The aim was to find the thickness of a film with (110) faces at which the ionisation energy of InP (zinc blende) came to 5.616 eV, within 0.010 eV. The runs used HSE06@PBE in GPAW 26.7.0. All crystal structures had been relaxed beforehand using PBEsol. Only a fixed set of settings was available for the simulations: 4.2, 8.3, 12.5 and 16.6 Å.

The search began at 4.2 Å, which gave 5.779 eV.
Since the first run, at one end of the settings, had landed too high, the remaining candidates all lay on one side of it. The calculation at 8.3 Å followed and returned 5.617 eV.
This result fell within the tolerance, so no further runs were needed. In all, the search took two runs.